Using PBEsol in Quantum ESPRESSO, the strain along [110] under uniaxial stress is varied until the uniaxial stress of SnC (zinc blende) lies within 0.400 GPa of -1.519 GPa. Only the settings -1.6, -0.8, +0.8 and +1.6 % were available for the runs.

With the setting at +1.6 %, the first result is 3.522 GPa. It is known that more stretching needs more tensile stress. With the current value too high, this points to -0.8 %, and the result there is -1.727 GPa.

With this value inside the tolerance, the search stops after two runs. Between the runs, an interpolation places the setting for exactly -1.519 GPa near -0.705 %.